This search looks for a change in volume per atom of 3.9 %, within 0.2 %, among 11 point defects in crystals that contain tungsten. Each candidate is calculated in turn with PET-OMat-S+D3(BJ) in UPET 0.3.1. For each candidate, the distance to the site's neighbours is known from previous calculations. These values are shown below.

| candidate | crystal structure | defect | mean distance to neighbours (Å) |
|---|---|---|---|
| W2Mo2SeS7 | Cm | P-doped, cell of 24 atoms | 2.45 |
| W4Te3S5 | P3m1 | Nb-doped, cell of 36 atoms | 2.48 |
| W2Se3S | P3m1 | Te-doped, cell of 24 atoms | 2.71 |
| WMoSe3S | Cm | P-doped, cell of 24 atoms | 2.45 |
| WMoS4 | P-3m1 | In-doped, cell of 48 atoms | 2.54 |
| WTeS | P-3m1 | I-doped, −2.25% biaxial strain in the (0001) plane, cell of 24 atoms | 2.74 |
| WMo2Se3S3 | Cm | 16.7% P | 2.45 |
| W4Se7S | Pm | 14.3% Bi | 2.88 |
| W2SeS3 | P3m1 | 8.33% V | 2.41 |
| W3MoSe8 | Pmm2 | Br-doped, cell of 24 atoms | 2.60 |
| WMo3Se5S3 | P3m1 | As-doped, cell of 36 atoms | 2.56 |

Among point defects in crystals that contain tungsten, those with a larger distance to the site's neighbours mostly have a larger change in volume per atom, according to earlier results. The search uses this trend.

1. P-doped WMoSe3S is calculated first. The result is -0.3 %.
2. Since the value is below the target, we try W4Se7S with 14.3% Bi, with a larger distance to the site's neighbours of 2.88 Å. This gives 3.9 %.

The search is complete after two runs, as this crystal meets the target within the tolerance.